Calculations with HSE06@PBE, run in GPAW 26.7.0, are used here to find which of 16 films with (100) faces that contain sulfur has an electron affinity of 3.925 eV, within a tolerance of 0.100 eV, testing one candidate at a time. These calculations start from structures that had already been relaxed, using PBE rather than the method applied here.

Here is the band gap for each candidate, as found in earlier calculations.

```
candidate,crystal structure,film,band gap (eV)
Zn4CdSe4S(100),Imm2,4.1 Å,3.256
Pb2SeS(100),Pmmn,8.6 Å,1.862
CsCSN(100),–,"8 Å, S at the surface",4.977
Zn2CdS3(100),I-4m2,5.9 Å,2.989
Pd3Pt3Se2S4(100),–,"9 Å, Se at the surface",0.861
Si2SO3(100),–,"8 Å, S at the surface",1.688
Zn3SO2(100),Imm2,6.9 Å,3.246
PdPtS2(100),–,"9 Å, S at the surface",0.984
Ge4Se5S3(100),C2,10.2 Å,2.147
KLi2PS4(100),I-42m,16.3 Å,3.482
Al2SeS(100),Pmn2_1,5.6 Å,1.267
Pb5SeS4(100),C2/m,6.2 Å,1.313
Zr3S2O4(100),–,"7 Å, S at the surface",2.605
Cd3Te2S(100),I-4m2,9.1 Å,1.823
BaS2(100),Cmmm,8.6 Å,1.926
ZnSO4(100),I-4,5.0 Å,6.141
```

In earlier results for films with (100) faces that contain sulfur, the band gap and the electron affinity have mostly moved in opposite directions, so that a larger band gap meant a smaller electron affinity. The search follows this trend.

For Pb2SeS(100), tried first, the electron affinity is 3.271 eV.

This is too low, so the next candidate should have a smaller band gap: Pd3Pt3Se2S4(100), with 0.861 eV. It gives 5.179 eV.

Following a straight line through the latest pair of results gives a band gap of about 1.519 eV. At 1.688 eV, Si2SO3(100) is the closest candidate left, and it gives 3.271 eV.

Joining the last two results with a straight line points to a band gap near 1.405 eV. The closest remaining candidate is Pb5SeS4(100), at 1.313 eV, which yields 3.839 eV.

That result lies within the tolerance, which makes this crystal the one being sought. The search ends after four runs.